## Screening of lead-doped crystals for a target substitution energy

It is to be found which of 9 lead-doped crystals reaches a substitution energy of 1.009 eV to within 0.040 eV. For this, PET-MAD-S 1.6 calculations in UPET 0.3.1 are run on one candidate at a time. Values of distance to the site's neighbours from earlier calculations are given below for each candidate.

```
candidate  crystal structure                                                               defect  mean distance to neighbours (Å)
Ti3Ga               P6_3/mmc                                           Pb-doped, cell of 24 atoms                            2.919
CuSn2Sb3                  Cc                                           Pb-doped, cell of 36 atoms                            2.950
Ni2CuSn                 Amm2                                           Pb-doped, cell of 32 atoms                            2.700
Ti5Ga4              P6_3/mcm                                           Pb-doped, cell of 36 atoms                            2.900
In2AsP                   R3m   Pb-doped, +3% biaxial strain in the (0001) plane, cell of 28 atoms                            2.725
HfTi2N3               I4/mmm                                           Pb-doped, cell of 30 atoms                            2.370
La2BiO2               I4/mmm                                           Pb-doped, cell of 25 atoms                            3.885
Au5Sn                    R32                                           Pb-doped, cell of 24 atoms                            3.176
LaSbTe                  Cmme  Pb-doped, +0.8% biaxial strain in the (110) plane, cell of 24 atoms                            3.358
```

For lead-doped crystals, it is known from earlier results that a larger distance to the site's neighbours mostly goes with a lower substitution energy. Candidates are chosen with this in mind.

A first calculation was made for Pb-doped LaSbTe, giving 0.574 eV.

The value is too low. The search moves to a smaller distance to the site's neighbours. For Pb-doped CuSn2Sb3, with 2.950 Å, the result is 0.236 eV.

With Pb-doped CuSn2Sb3, the result moved in the wrong direction, contrary to the rule of thumb. The distance to the site's neighbours alone is evidently not decisive, and the search was carried on. Since the result was too low, Pb-doped Ti5Ga4 was chosen next for its smaller distance to the site's neighbours of 2.900 Å. A value of 0.786 eV was obtained.

To bring the result up, a candidate with a smaller distance to the site's neighbours is needed. The next calculation is for Pb-doped In2AsP, with a distance to the site's neighbours of 2.725 Å, and gives 1.027 eV.

The target of 1.009 eV is met by this crystal, so the search is ended here.